Setting the minimum direct gap of Pt3TeSe4S (single layer) by adjustment of the strain along a shortest lattice vector under uniaxial stress

For Pt3TeSe4S (single layer), the aim is a minimum direct gap of 1.16 eV, within 0.01 eV, and the quantity to be varied is the strain along a shortest lattice vector under uniaxial stress. The calculations were carried out at the PBEsol level in GPAW. Calculations are, however, available only at -0.8, 0, +0.8 and +1.6 %, so the answer must be drawn from these settings alone.

At +1.6 %, the calculation yields 1.22 eV.

+0.8 % is taken next, because the first run, made at the outermost setting, returned a value that was too high and so left only one direction open. The value at +0.8 % is 1.16 eV.

With the target met to within the tolerance, nothing further is required.